We wanted to find the pressure at which CuAuO2 (R-3m) had a change in volume per atom of -3.57 %, give or take 0.30 %. For that we ran PET-OMat-S in UPET. Only the settings 2, 4, 6 and 8 GPa are admissible for the calculations.

At 2 GPa, the starting point, the calculation gave -1.49 %.

That first run, at the outermost setting, gave a value that was too high. Nothing lay past it, so we went the other way to 4 GPa, and the result was -2.83 %.

Going by a straight line through the two latest results, the target sat at roughly 5.1 GPa. The closest setting on offer was 6 GPa, which came out at -4.12 %.

We ran out of settings without a match. The neighbouring settings 4 GPa and 6 GPa bracketed -3.57 %, yet both results missed the tolerance. Of the two, 6 GPa came closest, at -4.12 %. Drawing a straight line between them put the target at roughly 5.1 GPa.

All of the runs from above are collected in the table below, first to last.

| pressure (GPa) | change in volume (%) |
|---|---|
| 2 | -1.49 |
| 4 | -2.83 |
| 6 | -4.12 |